**Finding the biaxial strain in the (001) plane that gives KCl (rock salt) a desired minimum direct gap**

We next determine the biaxial strain in the (001) plane that gives KCl (rock salt) a minimum direct gap of 5.468 eV, within 0.010 eV, through a series of PBE+D3(BJ) calculations in SIESTA. Runs are available at -3.6, -2.4, -1.2 and 0 % and at no other settings.

Beginning at 0 %, we find 5.322 eV.

Because the first run was already at a limit of the range and came out too low, the remaining choices all fall on one side. −2.4 % was next in line and produced 5.467 eV.

This meets the target of 5.468 eV within the tolerance, which concludes the search.